Our goal is a crystal with an elastic constant C33 of 87 GPa, within 10 GPa, chosen from 8 crystals that contain gallium. The calculations use SevenNet-0 in SevenNet, and we run them for one candidate at a time.

Before we begin, it helps to look at the volume per atom of each candidate. The values come from earlier calculations and are shown below.

| candidate | structure | volume per atom (Å³) |
|---|---|---|
| TiGaInAs3 | P3m1 | 25.6 |
| LaZnGa | P-6m2 | 23.5 |
| Ga4InN5 | R3m | 12.6 |
| Zn2Al3GaO8 | R-3m | 10.0 |
| NbGa10Mo | R-3 | 16.5 |
| AlGa2Sb3 | P3m1 | 30.2 |
| GaBiO3 | P6_3/mmc | 13.8 |
| ScGa2InO6 | P3m1 | 12.0 |

Among crystals that contain gallium, a larger volume per atom mostly goes together with a lower elastic constant C33, as earlier results show. This gives us a useful hint for choosing the next candidate.

The first candidate is AlGa2Sb3. Its elastic constant C33 comes out as 69 GPa. Too low, so next comes TiGaInAs3 with a smaller volume per atom of 25.6 Å³, giving 83 GPa. This lies close enough to 87 GPa, so the search ends with this crystal after two runs.